## Candidates for a given elastic constant C11 among crystals of space group I-4m2

The question addressed is which of 12 crystals of space group I-4m2 has an elastic constant C11 of 144.88 GPa, within 20.00 GPa. The elastic constant C11 is calculated one candidate at a time with PBEsol in the unnamed code. Earlier calculations provide the mean nearest-neighbour distance of every candidate, as shown below.

```
candidate   mean nearest-neighbour distance (Å)
Al2CuAsTe2                               2.5062
SiGe9                                    2.4407
Si4PbC5                                  1.9319
Si4GeC5                                  1.8970
Al2In3P5                                 2.4584
AlCu2Pt                                  2.6234
Si4SnC5                                  1.9224
Ti2SiGeO8                                1.7327
AlIn4As3P2                               2.5366
HfTaNb2C4                                2.2315
HfPdRuSi2                                2.4552
Al3SbAs2                                 2.5052
```

Among crystals of space group I-4m2, a larger mean nearest-neighbour distance has mostly been found together with a lower elastic constant C11 in earlier results. The choice of the next candidate is guided by this.

A first calculation was made for Al2CuAsTe2, giving 108.14 GPa.

The value is too low. The search moves to a smaller mean nearest-neighbour distance. For SiGe9, with 2.4407 Å, the result is 145.57 GPa.

The target of 144.88 GPa is met by this crystal, so the search is ended here.